### Which biaxial strain in the (001) plane gives AlGaO3 (Cm) the right minimum direct gap

Here we're looking for the biaxial strain in the (001) plane that gives AlGaO3 (Cm) a minimum direct gap of 5.363 eV, within 0.020 eV. The calculations are done with HSE06@PBE in GPAW. The atomic positions and cells were relaxed with PBEsol first. Keep in mind that the choices are -4.5, -3, -1.5 and 0 %. We can't do a run at any other setting.

At 0 %, the result is 5.188 eV. Here the first run already used the outermost setting and landed too low. With only one side left to try, we take -3 %, and the result is 5.471 eV. The linear estimate from the last two runs puts the target at about -1.9 %. At -1.5 %, the nearest option, we get 5.370 eV. That's within the tolerance of the target, so we can stop here.